### Locating a target gap between filled and empty levels among nitrogen-doped crystals

Which of 10 nitrogen-doped crystals has a gap between filled and empty levels of 0.796 eV, within 0.040 eV? The gap between filled and empty levels is calculated with PBEsol in the unnamed code for one candidate at a time.

The change in volume per atom of every candidate is known from previous calculations and is collected in the following table.

| candidate | crystal structure | defect | change in volume (%) |
|---|---|---|---|
| Al3GaO6 | Cm | N-doped, cell of 30 atoms | 0.9 |
| ZnSnP2 | I-42d | N-doped, cell of 32 atoms | -3.1 |
| KSrCO3F | P-6m2 | N-doped, cell of 42 atoms | 0.6 |
| ZrO2 | Pca2_1 | N-doped, cell of 24 atoms | 0.7 |
| SnO2 | I4_1/amd | N-doped, cell of 30 atoms | 0.7 |
| GdTaO4 | C2/c | N-doped, cell of 24 atoms | 0.7 |
| ThO2 | I4/mmm | N-doped, −2% biaxial strain in the (001) plane, cell of 24 atoms | 0.4 |
| MgZn3O4 | P-4m2 | N-doped, cell of 32 atoms | -0.1 |
| NbVO5 | Cc | N-doped, cell of 28 atoms | 0.6 |
| GaCuW2O8 | P2 | N-doped, cell of 24 atoms | 0.1 |

For nitrogen-doped crystals, previous results indicate that the gap between filled and empty levels is mostly larger where the change in volume per atom is larger. The search uses this to select candidates.

For N-doped ZnSnP2, the first candidate, the calculated gap between filled and empty levels is 0.315 eV. The result is too low. The next candidate therefore has a larger change in volume per atom: N-doped MgZn3O4, at -0.1 %, which gives 0.000 eV. The value for N-doped MgZn3O4 departs from the target, which the rule of thumb did not predict. The change in volume per atom is thus not all that counts, and the search proceeds. Since the value is too low, N-doped Al3GaO6 is chosen next for its larger change in volume per atom of 0.9 %. It yields 1.064 eV. This is too high, so a crystal with a smaller change in volume per atom comes next: N-doped ThO2, with a change in volume per atom of 0.4 %. It gives 0.000 eV. Too low a result calls for a larger change in volume per atom. The choice falls on N-doped ZrO2, whose change in volume per atom is 0.7 %, and it gives 0.780 eV. This crystal meets the target, and the search ends after five runs.